To find which of 11 crystals of space group C2/m reaches a Young's modulus of 518 GPa within 8 GPa, the candidates are calculated one after another with UPET 0.3.1 at the PET-OMat-S level.

The table below lists the volume per atom of each candidate, taken from earlier calculations.

```
candidate   volume per atom (Å³)
Zr4ZnPt                   20.289
HfW2Si6                   14.527
Ta2Nb3N5                  10.992
TiNb4N5                   10.788
Y2Sc3AlN6                 12.156
Ge4Sn3S7                  22.284
Zn2Cu5                    12.467
TaNb2W3                   17.131
ScAl2In2N5                10.955
Ta4WMo3N8                 10.479
Co2RhRu                   12.507
```

Among crystals of space group C2/m, earlier results indicate that a larger volume per atom mostly goes together with a lower Young's modulus, which served as a guide in selecting the next candidate.

Beginning with TiNb4N5, one obtains a Young's modulus of 313 GPa. As the result falls short of the target, the search turns to a crystal with a smaller volume per atom, namely Ta4WMo3N8 (10.479 Å³), and obtains 519 GPa. This crystal is therefore the one that was sought, and the search ended there.